This search looks for the pressure at which the lattice parameter c of RuSnAs2 (R3m) hits 20.27 Å to within 0.02 Å, using TPSS as implemented in VASP 6.6.1. Runs are possible only at 0, 0.5, 1 and 2 GPa.

Starting point: 0.5 GPa, which gives 20.39 Å. The value so far is too high. Since pressure usually shortens the lattice parameters, the next setting to try is 2 GPa, which gives 20.04 Å.

Drawing a straight line through the last two points puts the target near 1.01 GPa. So we go to 1 GPa, which gives 20.28 Å. That meets the target of 20.27 Å within the tolerance, so no further runs are needed.